Adjusting biaxial strain in the (010) plane to reach a target band gap for AlGa5N6 (Cm)

Search over biaxial strain in the (010) plane for AlGa5N6 (Cm): the band gap should come to 2.10 eV within 0.03 eV. Calculations: PBEsol, SIESTA. The available settings are 0, +0.8, +1.6 and +2.4 %, and no runs can be made at other values.

At +2.4 % the calculation gives 1.72 eV. First run at an extreme setting: the value is too low. All remaining settings lie on one side of it. Next is +0.8 %, with a result of 2.01 eV. The last two points put the target near +0.30 % on a straight line. Run at 0 %, the nearest available, gives 2.15 eV. Neither 0 % nor +0.8 % gives a result within the tolerance, although the target of 2.10 eV lies between them and no setting lies between the two. The nearer result comes from 0 %: 2.15 eV. Interpolating linearly gives roughly +0.29 % for the setting that would hit the target.